Search among crystals that contain aluminium for a target shear modulus

This section describes how I searched 11 crystals that contain aluminium for a shear modulus of 110.16 GPa (within 4.00 GPa), computing the shear modulus for each candidate in turn with PET-OMAD-S in UPET 0.3.1.

Earlier calculations provide the formation energy for each candidate, as listed in the following table.

| candidate | structure | formation energy (eV/atom) |
|---|---|---|
| TaVAl6 | Cmmm | −0.285 |
| AlPb3 | Cu3Au type | 0.167 |
| TiAlMoC | P-6m2 | −0.554 |
| Al2Cu | I4/mmm | −0.106 |
| Al4RhIr3 | Im-3m | −0.969 |
| Al2CuRh | P4/mmm | −0.661 |
| Ti2Al5W | P4/mmm | −0.261 |
| AlGa3In8P12 | P1 | −0.268 |
| Zr3Al | Pm-3n | −0.261 |
| Al4Ag3 | I4/mmm | −0.028 |
| AlIn5As3P3 | Cm | −0.244 |

In earlier results for crystals that contain aluminium, the ones whose formation energy is higher mostly have a shear modulus that is lower. This trend, which I apply only within crystals that contain aluminium, guided the choice. The first candidate is Al2Cu, whose shear modulus comes out as 18.50 GPa. Since the result falls short of the target, the next candidate has a lower formation energy. I took Al4RhIr3 (−0.969 eV/atom) and obtained 110.62 GPa. With this result, the crystal meets the target value 110.16 GPa, and no further candidates were needed.